# Screening of crystals of space group P-3m1 for density

The search seeks, among 9 crystals of space group P-3m1, one with a density of 10.073 g/cm³ to within 0.100 g/cm³, calculating each candidate in turn with LDA in CP2K. The table lists the known mean atomic mass of every candidate.

| candidate | mean atomic mass (u) |
|---|---|
| Ag3Sn | 111 |
| Ga2Ge2O5 | 41 |
| In2PN | 69 |
| Zr2PC | 56 |
| Ga2PN | 46 |
| Y2Ge2Te5 | 107 |
| Al2PN | 25 |
| Mg3Se2S | 44 |
| B2PN | 17 |

For crystals of space group P-3m1, earlier results indicate that the density mostly rises with the mean atomic mass: a higher mean atomic mass usually means a higher density. This informs the selection. The first candidate, Ga2PN, gives a density of 6.018 g/cm³. Since the value is too low, Ag3Sn follows, with its higher mean atomic mass of 111 u. The result is 10.026 g/cm³. This crystal meets the criterion, and the search concludes after two runs.